Using PBE in the unnamed plane-wave code, we look for the biaxial strain in the (001) plane that brings the minimum optical phonon frequency of NiPtW2 (Pmmm) to 79.36 cm⁻¹, with a tolerance of 0.70 cm⁻¹. The available settings are limited to 0, +0.5, +1 and +1.5 %.

At 0 %, the first calculation yields 83.90 cm⁻¹. The first run already used a setting at one end of the range, and its result came out too high. That leaves only the settings on one side, so the next run uses +1 %, which gives 75.17 cm⁻¹.

Drawing a straight line through the last two results, we expect the target near +0.52 %. We take the closest available setting, +0.5 %, and get 79.63 cm⁻¹. The result falls within the tolerance, so the search is finished after three runs.